## Finding the share of S replaced by Te that gives CdS (wurtzite) a chosen lattice parameter a

The lattice parameter a of CdS (wurtzite) is to be brought to 4.14 Å, within 0.02 Å, by choosing the share of S replaced by Te. PET-OMAD-S calculations in UPET are used. Calculations are available only at 0, 25, 50, 75 and 100 %.

At 75 %, the first result is 4.46 Å. The result is too high. A second run at 100 % shows the direction. It gives 4.58 Å. The last two runs define a straight line. It meets the target at about 8 %. The next run is at 0 %, the nearest setting. The result is 4.13 Å. This is within the tolerance, and the search ended.

The runs are collected in the table below. They are listed in the order in which they were carried out.

```
share replaced (%)  a (Å)
75                   4.46
100                  4.58
0                    4.13
```